## Dependence of the in-plane stress of MgTiBi2O6 (R-3) on biaxial strain in the (0001) plane

The target is an in-plane stress of -8.9 GPa for MgTiBi2O6 (R-3), to within 0.8 GPa. The setting varied is biaxial strain in the (0001) plane, and each run uses SevenNet-0+D3(BJ) in SevenNet 0.13.0. Runs exist for -3, -1.5, +1.5 and +3 % only.

A first calculation at +3 % returns 7.0 GPa. At this point the value is too high. From physics, more stretching needs more tensile stress, so +1.5 % comes next, with a result of 3.7 GPa. On a straight line through the previous two results the target falls at about -4.2 %. Running at -3 %, the nearest setting, gives -8.9 GPa. With that, the result lies within the tolerance, and the search stops after three runs.